### Searching crystals that contain gallium for a chosen band gap

So here's the problem: of 10 crystals that contain gallium, which one has a band gap of 0.73 eV, to within 0.03 eV? We'll compute the band gap one candidate at a time, with optB86b-vdW in VASP 6.6.1. Before these calculations, the crystal structures had already been relaxed with PBE+D3(BJ).

Here's the mean atomic mass of each candidate, known before we start.

\begin{tabular}{lrr}
\hline
candidate & structure & mean atomic mass (u) \\
\hline
GaAuTeS & R3m & 106.59 \\
GaInSe2 & Cm & 85.62 \\
Ga3InSe2S2 & P3m1 & 68.26 \\
Ga8Te3Se3S2 & Cm & 77.60 \\
Li4Ga4Se5S3 & P3m1 & 49.86 \\
Ga4Se3S & P3m1 & 68.48 \\
GaIn3TeSe3 & Cm & 97.34 \\
Ga8Se7S & P3m1 & 71.42 \\
Ga3InSe3S & P3m1 & 74.12 \\
Ga2TeSe & P-3m1 & 86.50 \\
\hline
\end{tabular}

Earlier results for crystals that contain gallium show that those with a higher mean atomic mass mostly have a smaller band gap. That gives us a way to choose the next candidate.

So we try Ga3InSe2S2 first, and the band gap is 0.91 eV.

The value is above the target, so we move to Ga8Te3Se3S2, with its higher mean atomic mass of 77.60 u. It gives 0.59 eV.

If we draw a straight line through the last two points, the target sits at a mean atomic mass near 73.51 u. The closest remaining candidate is Ga3InSe3S, at 74.12 u, which gives 0.68 eV.

A linear estimate from the last two results points to a mean atomic mass of roughly 72.19 u. So we take Ga8Se7S, whose mean atomic mass is 71.42 u, and get 0.72 eV.

Since the result is within the tolerance of the target value, this is the crystal we wanted.